# Searching among crystals of space group P-4m2 for a target volume per atom

Which of the 12 crystals of space group P-4m2 reaches a volume per atom of 19.102 Å³, within 0.600 Å³? The candidates are calculated in turn with r2SCAN, using VASP 6.6.1.

The following table gives the known mean atomic mass of every candidate.

```
candidate,mean atomic mass (u)
Ga4Sb3P,84.39
Al2PN,24.74
KMgScN2,27.27
CdSnS2,73.81
GaSbP2,63.36
HfMoC2,74.62
GaCuS2,49.35
TlCuTe2,130.78
GePb4C3,117.18
Sr3Sc3In2C2,65.14
Cu2ICl,72.36
ZnGeP2,49.99
```

Since earlier results for crystals of space group P-4m2 show that a higher mean atomic mass mostly comes with a larger volume per atom, the candidates are chosen with this in mind.

1. The calculation for Sr3Sc3In2C2, the first candidate, yields 24.675 Å³.
2. The result exceeds the target. The next candidate therefore has a lower mean atomic mass: KMgScN2 (27.27 u), which gives 19.157 Å³.

This agrees with the target of 19.102 Å³ within the tolerance, which identifies the crystal sought after two runs.